Finding the share of Cl replaced by I that gives BaCl2 (Pnma) a chosen density

The share of Cl replaced by I is varied until the density of BaCl2 (Pnma), calculated with PET-OMAD-S in UPET, lies within 0.1 g/cm³ of 4.1 g/cm³. The choice is limited to 0, 12.5, 62.5, 87.5 and 100 %, since runs are possible only there.

The first run, at 62.5 %, gives 4.9 g/cm³. The value is too high. With one run the direction is unknown, so a second is made at 87.5 %, giving 5.2 g/cm³. Since the last step went the wrong way, 12.5 %, on the other side, comes next and gives 4.3 g/cm³. The step was in the right direction but too short. Going on to 0 % gives 4.1 g/cm³. This meets the target of 4.1 g/cm³ within the tolerance after four runs.